**Effect of biaxial strain in its plane on the film height of Ge2BiSbS5 (single layer)**

At which biaxial strain in its plane does the film height of Ge2BiSbS5 (single layer) reach 12.55 Å, within 0.01 Å? Calculations with r2SCAN in VASP 6.6.1 answer this question. At present, runs can be set up at 0, +0.75, +1.5 and +2.25 % only.

A first run at 0 % results in 12.81 Å. A value that is too high, from a first run at an extreme setting, leaves settings on one side only. Next in line was +1.5 %, which gave 12.63 Å. According to a straight line through the last two runs, about +2.17 % should meet the target. The run at +2.25 %, the closest setting, gives 12.55 Å. This lies within the tolerance, and the search ends here.